Finding the biaxial strain in the (001) plane that gives SeC2S2N2 (Pnma) the wanted density

To find at which biaxial strain in the (001) plane the density of SeC2S2N2 (Pnma) comes to 2.337 g/cm³, within 0.004 g/cm³, we ran calculations with rVV10 in the unnamed plane-wave code. Calculations can be run only at the following settings: 0, +1.2, +2.4 and +3.6 %.

We start at +1.2 %, which gives 2.392 g/cm³. The value so far is too high. Since stretching a crystal usually lowers its density, the next run moves to +3.6 %, which gives 2.336 g/cm³. This is within the tolerance, so the search ends here after two runs. Interpolation between the runs puts the exact value of 2.337 g/cm³ at about +3.56 %.